Objective: find the strain along [110] under uniaxial stress at which the volume per atom of Nb4N3 (I4/mmm) reaches 12.138 Å³, within 0.007 Å³. Method: PET-OMat-S calculations in UPET 0.3.1. Only the settings -1.5, -0.75, 0, +0.75 and +1.5 % can be run.

The search starts at +0.75 %, which gives 12.239 Å³. The current value is too high. Since stretching a crystal usually gives it more volume, the next run uses 0 %. It gives 12.205 Å³.

From a straight line through the two latest results, the target falls at roughly -1.48 %. The closest available setting is -1.5 %. It yields 12.141 Å³. The target of 12.138 Å³ is met within tolerance, and the search stops here.